Which of 13 crystals of space group Pm that contain arsenic has a formation energy of -0.15 eV/atom, within 0.02 eV/atom? The formation energy is calculated with PBEsol in VASP, one candidate at a time. We already know the mean atomic mass of every candidate. The values are listed here.

| candidate | mean atomic mass (u) |
|---|---|
| Ga4SbAs2P | 72.68 |
| Mg4ZnCdAs4 | 57.47 |
| Al5GaSbAs5 | 58.42 |
| Al2Ga4As5N | 60.12 |
| Si2Ge3SnAs8 | 70.87 |
| Mn3WAs2P2 | 70.06 |
| AlGaInAs2P | 65.39 |
| GaIn2BAs4 | 76.23 |
| Na6Mn2AsPC2O14 | 23.14 |
| Ga3InAs2P2 | 66.97 |
| Al5GaSb5As | 74.03 |
| Al3InAs2P2 | 50.94 |
| Al3In3Sb5As | 92.43 |

The choice follows a trend seen in earlier results for crystals of space group Pm that contain arsenic. Those with a higher mean atomic mass mostly have a higher formation energy.

For Al3In3Sb5As, the first candidate, the formation energy is -0.11 eV/atom.

Too high. The next candidate should have a lower mean atomic mass. GaIn2BAs4, at 76.23 u, gives 0.00 eV/atom.

The result for GaIn2BAs4 moved away from the target. This goes against the rule of thumb. So the mean atomic mass is not all that counts. The search goes on. Since the result is too high, Mn3WAs2P2 comes next. Its mean atomic mass of 70.06 u is lower. The calculation gives -0.41 eV/atom.

By a straight line through the last two results, the target needs a mean atomic mass of about 73.97 u. We pick Al5GaSb5As, whose mean atomic mass of 74.03 u is closest. It gives -0.14 eV/atom.

This is the crystal that was looked for. The search took four runs.